Searching crystals of space group Pm for a given maximum zone-centre phonon frequency without LO shift

We are looking among 13 crystals of space group Pm for one with a maximum zone-centre phonon frequency without LO shift of 703.56 cm⁻¹, give or take 10.00 cm⁻¹. Each candidate is calculated separately with MACE-MPA-0 in MACE.

Here is the mean nearest-neighbour distance of each candidate, as found in earlier calculations.

```
candidate	mean nearest-neighbour distance (Å)
NiPt3Si4	2.3869
TiCoPt2Si4	2.3916
MnCo2NiB4	1.9577
CoNi2IrGe4	2.3851
CoNi2AuGe4	2.3921
Co3Ni3Pd2	2.5084
Zr4HfTiN6	2.2342
Mg4CdPdAs4	2.6590
Sc4GaIn3N8	2.2431
BaSrAl2As2	2.8049
Zr7NiSi8	2.5518
HfTa3Si4	2.5093
Pt3RuSi2Ge2	2.4727
```

We can use what is known for crystals of space group Pm. In earlier results, those with a larger mean nearest-neighbour distance mostly had a lower maximum zone-centre phonon frequency without LO shift, so that is how we pick.

The first candidate is BaSrAl2As2, and its maximum zone-centre phonon frequency without LO shift comes out as 263.70 cm⁻¹. The result falls short, so we pick Zr4HfTiN6, whose mean nearest-neighbour distance is smaller at 2.2342 Å. We get 510.78 cm⁻¹. That is too low, so the next pick has a smaller mean nearest-neighbour distance: MnCo2NiB4, at 1.9577 Å. It gives 709.07 cm⁻¹. The search stops with this crystal, since it is the one we were looking for.